Finding the biaxial strain in the (0001) plane that gives BN (P6_3/mmc) a chosen band gap

For BN (P6_3/mmc) I look for the biaxial strain in the (0001) plane at which the band gap comes to 4.184 eV, within 0.007 eV, using rev-vdW-DF2 calculations in VASP. The runs I have available cover -3, -2, -1 and 0 % and nothing in between.

Starting at -3 %, I find 4.279 eV. My first run used a setting at one end of the range, and the value came out too high. That leaves settings on one side only, so I try -2 % next, which gives 4.232 eV. If the value changed linearly, the target would be reached at about -1.0 %. The closest available setting is -1 %. It gives 4.185 eV. This is near enough to 4.184 eV, and the search is finished.